At what pressure is the change in volume per atom of V2MnO6 (C2/m) equal to -24.66 %, within 0.30 %? We answer with PBE runs in VASP 6.6.1. Only the settings 4, 8, 12 and 16 GPa can be used for runs.

Run 1, at 16 GPa, gives -26.51 %. The first run, at an end of the range, falls short, so the remaining candidates all lie on one side of it. The next, 12 GPa, yields -24.71 %. Close enough to -24.66 %, within the tolerance. Done.